## Biaxial strain in the (110) plane needed to reach a target band gap in SnO2 (rutile)

We look for the biaxial strain in the (110) plane at which the band gap of SnO2 (rutile) equals 2.13 eV, allowing a tolerance of 0.05 eV. The answer comes from calculations with HSE06@PBE in GPAW. Before these calculations, the structures had been relaxed with another method, PBE. Calculations are available only at the following settings: -2.4, -1.2, 0, +1.2 and +2.4 %.

The search starts at 0 %, and the value there is 2.35 eV.

Since the result is too high and a single run gives no direction, the next calculation is at +2.4 %. The result is 1.85 eV.

From the last two runs, a linear estimate places the target at roughly +1.1 %. The next run is at +1.2 %, the closest available setting, and yields 2.10 eV.

Since this lies within the tolerance, the search is finished.